At what strain along [001] under uniaxial stress does RbNaS (P4/nmm) reach a volume per atom of 25.94 Å³, to within 0.01 Å³? Calculations with LDA in SIESTA can settle this. Only the following settings are available for the runs: -1, -0.5, 0, +0.5 and +1 %.

Starting at 0 %, the run gives 25.85 Å³.

At this point the result is too low. The physics helps here: stretching a crystal usually gives it more volume. So +0.5 % is the sensible next step, and it returns 25.90 Å³.

A linear estimate from the last two runs says about +0.90 %. So the next run is at +1 %, the nearest available, giving 25.94 Å³.

That meets the target within the tolerance, and the search ends here.